Adjusting the pressure to obtain a chosen volume per atom for Al (P6_3/mmc)

The question addressed by these PET-OMAD-S calculations in UPET is at which pressure the volume per atom of Al (P6_3/mmc) equals 15.6 Å³, within a tolerance of 0.1 Å³. Only the settings 0, 1.5, 3 and 6 GPa were available for the runs.

A first calculation at 0 GPa returns 16.2 Å³. At this point the result is too high. It is known that pressure lowers the volume per atom. This points the search toward 1.5 GPa, where the value is 16.0 Å³.

The last step went in the right direction but not far enough, so the next run is at 3 GPa, further on. It gives 15.6 Å³. This is within the tolerance of the target, so the search ends here.